Locating the strain along [100] under uniaxial stress at which PdPtSn8 (C222) attains a given mean nearest-neighbour distance

The aim here is to find the strain along [100] under uniaxial stress for which PdPtSn8 (C222) has a mean nearest-neighbour distance of 2.8145 Å, within 0.0010 Å, using PET-MAD-S 1.6 calculations in UPET. Runs are limited to -1.5, 0, +1.5 and +3 %, and no intermediate settings are available.

At 0 %, the starting point, the result is 2.8020 Å.

Physically, stretching a crystal usually moves its atoms apart. As the value so far is too low, the next run was made with +1.5 %, which yields 2.8144 Å. The deviation from the target is now within the tolerance. In all, two runs were made.